# Si3Ge7 (R3m): determination of the strain along [0001] under uniaxial stress that yields a specified density

The aim is to find the strain along [0001] under uniaxial stress at which the density of Si3Ge7 (R3m) reaches 4.38 g/cm³, within 0.01 g/cm³. This is determined by calculations with Tersoff in LAMMPS. No settings other than 0, +1.5, +3 and +4.5 % are accessible in the calculations.

Starting at +1.5 % gave 4.47 g/cm³.

As the result is too high and stretching a crystal usually lowers its density, the search was moved accordingly. With +4.5 %, 4.38 g/cm³ was obtained.

The required value of 4.38 g/cm³ is reproduced within the tolerance. No further settings were tried.